Calculations with EAM, run in LAMMPS 22 Jul 2025, are used to locate the pressure at which the volume per atom of Nb (bcc) comes to 17.48 Å³, with a tolerance of 0.03 Å³. Calculations are available at 0, 2, 4 and 6 GPa and at no other settings.

The first run, at 0 GPa, gives 18.10 Å³.

So far the result is too high. It is known that pressure lowers the volume per atom, and this points the search toward 2 GPa. The value there is 17.88 Å³.

According to a straight line through the two most recent results, the target lies at about 5.6 GPa. Since the nearest setting available is 6 GPa, the next run is made there and gives 17.48 Å³.

The target of 17.48 Å³ is thereby met within the tolerance, after three runs in all.